Runs with PBEsol in VASP 6.6.1 are used to find the biaxial strain in its plane at which BiSbSe3 (single layer) reaches a band gap of 0.406 eV. A deviation of up to 0.010 eV is accepted. Calculations can be done for 0, +0.75, +1.5 and +2.25 % and for no other setting.

The first run, at 0 %, gives 0.605 eV. The first run at an extreme setting gave a value that was too high. This leaves settings on one side only. We therefore try +0.75 %. The result is 0.539 eV. Drawing a straight line through the last two results gives about +2.26 %. The nearest setting we can use is +2.25 %. There the value is 0.406 eV. This result meets the target. The search stops after three runs.

The runs appear below in the order in which they were carried out.

| strain (%) | band gap (eV) |
|---|---|
| 0 | 0.605 |
| 0.75 | 0.539 |
| 2.25 | 0.406 |